We want the strain along [001] under uniaxial stress at which the uniaxial stress of Sr2ZnMoO6 (Fm-3m) reaches 2.97 GPa, within 0.40 GPa. LDA calculations in GPAW answer this. Our data set gives results at -2, -1, +1 and +2 % only.

Run one uses −1 % and yields −1.84 GPa. Our current result is too low. Because more stretching needs more tensile stress, we choose +2 % next. That run gives 3.22 GPa. That is close enough to 2.97 GPa, and we stop here after two runs.